## Search over share of Al replaced by Ga for a prescribed band gap of AlAgS2 (P3m1)

This search determines the share of Al replaced by Ga that brings the band gap of AlAgS2 (P3m1) to 0.9 eV, within 0.1 eV. Calculations use PBEsol and are performed in the unnamed code. Runs are available only at the following settings: 0, 33.3, 66.7 and 100 %.

The first run is made at 33.3 % and gives 1.3 eV.

Since the value exceeds the target and a single point gives no slope, a run at 66.7 % follows. Result: 0.9 eV. At 66.7 %, with 0.9 eV, the condition is fulfilled, and the search ends after two runs.